### Determination of the pressure at which HfW2Mo3N6 (P-3m1) attains a target change in volume per atom

For HfW2Mo3N6 (P-3m1), the pressure giving a change in volume per atom of −0.6 %, with a tolerance of 0.1 %, was searched for. The calculations were carried out at the PBEsol level using VASP 6.6.1. Runs are available at 2, 4, 6 and 8 GPa only.

Initially, 4 GPa was used, and −1.1 % was obtained. With the value below the target and only one run available, a second point was required. At 2 GPa, −0.5 % was obtained. The tolerance is met, and the search is concluded with two runs in total. Interpolation between the runs places the exact target of −0.6 % at about 2.33 GPa.